# Crystals of space group Cm: crystal with a given effective hole mass

Question: which of the 12 crystals of space group Cm has an effective hole mass of 0.414 mₑ, within 0.010 mₑ? The effective hole mass is calculated with HSE06 in VASP, one candidate at a time. Earlier calculations give the following values of band gap for the candidates.

| candidate | band gap (eV) |
|---|---|
| Mg2ZnCdTe4 | 2.3 |
| Cu2HgSiTe3S | 0.9 |
| Ag2HgSiTe3O | 1.1 |
| Al3GaTe2S4 | 2.9 |
| Mg2ZnAl3Sb3Te3 | 2.2 |
| AlGa2Cd3Sb3Te3 | 1.0 |
| ZnIn2SeS3 | 2.3 |
| Ag2HgSiTe3S | 1.1 |
| Al2GaCd3As3Se3 | 1.7 |
| AlGa2Cd3As3Se3 | 1.4 |
| Ag2HgSiTe3Se | 0.9 |
| Au2HgSiTe3S | 0.8 |

The choice is guided by earlier results for crystals of space group Cm, in which those with a larger band gap mostly also have a larger effective hole mass. The first candidate is Au2HgSiTe3S. Its effective hole mass: 0.213 mₑ. The result falls short of the target. Next: Ag2HgSiTe3O, whose band gap is larger (1.1 eV). Result: 0.419 mₑ. The target is 0.414 mₑ, and this crystal meets it. Total: two runs.